Transverse strain of WMo (Pmm2) as a function of strain along [010] under uniaxial stress

The task is to determine the strain along [010] under uniaxial stress that brings the transverse strain of WMo (Pmm2) to 0.787 %, allowing a deviation of 0.070 %. Each run is an EAM calculation in LAMMPS 22 Jul 2025. Consider only -2.4, -1.2, +1.2 and +2.4 %, since runs at any other setting are not possible here.

A first calculation at -1.2 % gives 0.365 %.

With the value too low, the next setting is chosen on the side indicated by the fact that a crystal that is stretched in one direction usually shrinks across it. This is -2.4 %, and the result is 0.754 %. Since this agrees with the target 0.787 % within the tolerance, the search stops here.